Which shear strain between [110] and [001] brings the minimum direct gap of Mg4TiSnO8 (F-43m) to 5.62 eV, give or take 0.01 eV? Runs with GLLB-SC in GPAW 26.7.0 settle it. All geometries had first been relaxed with r2SCAN, a different method from the one used here. The available runs cover 0, +1.5, +3 and +4.5 % and nothing in between.

The first run, at 0 %, gives 5.77 eV.

An extreme setting was tried first, and the result was too high. The settings on the far side of it do not exist, so the search turns to +3 %. This run gives 5.62 eV.

This result falls inside the tolerance, and the search stops here.